The goal is to find the biaxial strain in the (100) plane that brings the in-plane stress of RhIrO4 (Cmmm) to 5.049 GPa, with a tolerance of 1.000 GPa. Each run is a PBE calculation in VASP. Keep in mind that runs exist for -2, -1, +1 and +2 % only.

We start at -2 % and get -13.530 GPa. The current value is too low. We know that more stretching needs more tensile stress. That points to -1 % as the next setting, and it gives -6.408 GPa. A straight line through the last two runs reaches the target at about +0.6 %. The nearest available setting is +1 %, which gives 5.731 GPa. This lies within the tolerance of the target, so no further runs are needed.